Electron affinity of Cd2PI (P3m1) and the thickness of a film with (11-20) faces required for a given value

The task is to find the thickness of a film with (11-20) faces at which Cd2PI (P3m1) has an electron affinity of 3.53 eV, to within 0.03 eV. The answer is sought through HSE06@PBE calculations in GPAW 26.7.0. The geometries were taken from an earlier relaxation with PBEsol. Calculations are available at the following settings only: 4.3, 6.5, 8.7 and 10.9 Å.

The search begins at 4.3 Å, which gives 3.12 eV.

The search began at the end of the range. That first value was too low. So the remaining settings all lie on one side. Next comes 6.5 Å, which gives 3.54 eV.

That result lies within the tolerance, and the search is complete.